Using optB88-vdW in SIESTA, I searched for the share of In replaced by Sc at which the calculated lattice parameter c of InAlN2 (P3m1) equals 5.2176 Å to within 0.0200 Å. Calculations can be carried out only at the following settings: 0, 33.3, 66.7 and 100 %.

I started the search at 33.3 %, which gave 5.5055 Å. With the result above the target and no direction yet known, I tried 100 % next, which gave 5.2092 Å. With this value inside the tolerance, I stopped the search after two runs in total. Interpolating between the runs, exactly 5.2176 Å would be reached at about 98.1 %.